This search aims to find which of 12 crystals of space group P3m1 reaches a longitudinal speed of sound of 3.532 km/s, to within 0.200 km/s. The calculations use PET-MAD-S 1.6 in UPET, one crystal after another.

What is known beforehand is the mean atomic mass of each crystal, listed in the table below.

```
candidate    mean atomic mass (u)
Zr3WMo2N6                    61.1
Si5Ge6Pb                     65.3
NbMo3C2N2                    54.1
Cd2HgTe2Se                  126.6
B4Sb2AsP                     49.1
Zn4TeSeS2                    66.5
Al2CuAu                      78.6
YScIn2N4                     52.4
Zn3Hg3Te5Se                 126.2
K2Pb2SbP                    107.6
TiTa2Nb3N6                   64.4
Cd3TeSeS                     96.0
```

Past results for crystals of space group P3m1 suggest that a higher mean atomic mass mostly comes with a lower longitudinal speed of sound. The search leans on that tendency when picking candidates.

First in line is YScIn2N4, with a calculated longitudinal speed of sound of 5.506 km/s.

Since the value is above the target, the search moves to a crystal with a higher mean atomic mass, namely Al2CuAu (78.6 u), which gives 4.186 km/s.

A linear estimate places the target at a mean atomic mass of around 91.6 u, so the next candidate is Cd3TeSeS, whose mean atomic mass is 96.0 u. It gives 3.523 km/s.

This result is close enough to the target of 3.532 km/s, which makes this crystal the one sought.